### Matching a target mean nearest-neighbour distance among crystals that contain gallium

Here we search 15 crystals that contain gallium for a mean nearest-neighbour distance of 1.999 Å, to within 0.030 Å. Each candidate is calculated in turn with r2SCAN, using the unnamed code. The table below gives the known mean atomic mass of each candidate.

| candidate | structure | mean atomic mass (u) |
|---|---|---|
| Ga2BSbAs2 | P3m1 | 70.31 |
| Al3GaPt2 | Pn-3m | 90.14 |
| AlGaIn2O6 | Cm | 42.23 |
| GaInTeS2 | Cc | 75.25 |
| GaInN2 | P4/mmm | 53.14 |
| GaInN2 | P4/nmm | 53.14 |
| GaAlAs2 | Cm | 61.64 |
| GaCuS2 | R-3m | 49.35 |
| GaInAs2N4 | P3m1 | 48.80 |
| Ga5SbAs3P | R3m | 72.61 |
| GaAs | wurtzite | 72.32 |
| ZnGaAu | P-62m | 110.69 |
| Ga2InAsN2 | P3m1 | 59.53 |
| GaPb2SbO6 | P4/mmm | 70.19 |
| Li2La2GaIn11 | Fmm2 | 101.53 |

For crystals that contain gallium, earlier data suggest the mean atomic mass and the mean nearest-neighbour distance mostly rise together: a higher mean atomic mass usually means a larger mean nearest-neighbour distance. This steers the search. The search opens with Li2La2GaIn11, and the result is 3.136 Å. The result is above the target. Moving to a lower mean atomic mass, we try AlGaIn2O6 (42.23 u), which gives 1.944 Å. Joining the last two results with a straight line suggests a mean atomic mass near 44.97 u. Among those left, GaInAs2N4 is nearest with 48.80 u. It comes out at 1.988 Å. This crystal meets the target, so the search is done.